A lattice parameter a of 2.6842 Å, within 0.0008 Å, is targeted for Cu3Rh (Cmme) by varying the pressure. All runs were made in VASP 6.6.1 with PBE. The available settings are limited to 0, 2, 4 and 6 GPa.

A first calculation was made at 2 GPa, giving 2.6792 Å.

The value so far is too low. Since pressure usually shortens the lattice parameters, the next run uses 0 GPa, which gives 2.6843 Å.

This falls within the tolerance, so the search is complete after two runs.